At what biaxial strain in the (0001) plane does the mean nearest-neighbour distance of Ta4V6SiGe (P-3m1) reach 2.613 Å, within 0.002 Å? This is determined by calculations with r2SCAN in VASP. The runs are restricted to the settings -1, 0, +1 and +2 %. Intermediate values cannot be computed.

The initial run at 0 % gives a value of 2.592 Å.

The value obtained is too low. Physically, stretching a crystal usually moves its atoms apart. The search accordingly proceeds to +2 %, with a result of 2.613 Å.

The result lies within the tolerance of the target value, so the search is complete after two runs.